Selecting a crystal by ionisation energy among films that contain zinc

The aim is to find, among 13 films that contain zinc, one with an ionisation energy of 6.09 eV, within 0.07 eV. Candidates are calculated one at a time with PBEsol in Quantum ESPRESSO 7.5. The table below lists the band gap of each candidate, taken from earlier calculations.

```
candidate           crystal structure    film  band gap (eV)
ZnS(110)                  zinc blende  11.4 Å          2.344
MnZnCdTe3(010)                   Imm2   6.6 Å          0.208
MgZnCd2O4(11-20)                 P3m1   6.8 Å          0.961
Zn3Cd2Se2S3(11-20)                R3m   8.0 Å          1.971
ZnCd3Te4(010)                      Cm   6.8 Å          1.917
Zn5Te4Se(100)                    Imm2   6.4 Å          1.504
LiZnN(110)               half-Heusler   6.9 Å          0.526
Mg4ZnO5(001)                     Immm  22.4 Å          1.943
YZnPO(11-20)                     R-3m   9.6 Å          1.191
Zn2CdHg3Te6(010)                   Cm  13.4 Å          0.939
SrZnO2(001)                      Pnma   5.6 Å          2.295
MgZn2P2(11-20)                  P-3m1   9.8 Å          0.561
Zn2HgSeS2(100)                   Imm2   3.9 Å          1.981
```

Guiding the choice here is a trend from earlier results for films that contain zinc, in which a larger band gap mostly comes with a higher ionisation energy.

The search begins with SrZnO2(001), which gives 5.50 eV.

Since the result is too low, ZnS(110) is chosen for its larger band gap (2.344 eV). It gives 6.04 eV.

With the target of 6.09 eV met within the tolerance, this crystal is the one that was looked for.